Finding the share of Zn replaced by Cd that gives ZnSe (zinc blende) a target volume per atom

This workflow looks for the share of Zn replaced by Cd that brings the volume per atom of ZnSe (zinc blende) to 23.858 Å³, with a tolerance of 0.300 Å³. The calculations use PET-OMAD-S in UPET. The set of settings for which runs can be carried out is fixed to 0, 25, 50, 75 and 100 %.

The first run, at 100 %, gives 28.147 Å³. Because the first run was made at an extreme setting and came out too high, every remaining choice lies on one side of it. The workflow therefore moves to 50 %, and this run returns 25.128 Å³. A linear estimate from the last two results places the target near 29 %. The next run is therefore at 25 %, the closest setting available, and it gives 23.742 Å³. The run at 25 % gives 23.742 Å³, which meets the target of 23.858 Å³. The search took three runs.